At which pressure does the lattice parameter a of Si3GeO8 (Immm) come to 5.456 Å, within 0.002 Å? This was answered with PBEsol calculations in VASP. Runs were possible only at 0, 2, 4, 6 and 8 GPa.

A first calculation at 2 GPa returned 5.465 Å. The value so far was too high. Since pressure usually shortens the lattice parameters, the next run used 4 GPa, which gave 5.457 Å. The tolerance was met at this point, and the search for 5.456 Å was complete.